### Tuning the band gap of Ga2TeSe (R3m) by number of layers

Calculations with LDA in CP2K are used to find the number of layers that gives Ga2TeSe (R3m) a band gap of 1.220 eV, with a tolerance of 0.040 eV. Runs are available at 1, 2, 3 and 4 layers and at no intermediate or further settings.

At 3 layers, the first calculation gives 0.588 eV. The first value is under the target. To find which way to go, 4 layers is tried next, which gives 0.377 eV. The last step went in the wrong direction, so the next run is at 1 layer, on the other side. It gives 1.224 eV. Since this is close enough to 1.220 eV, the search is complete.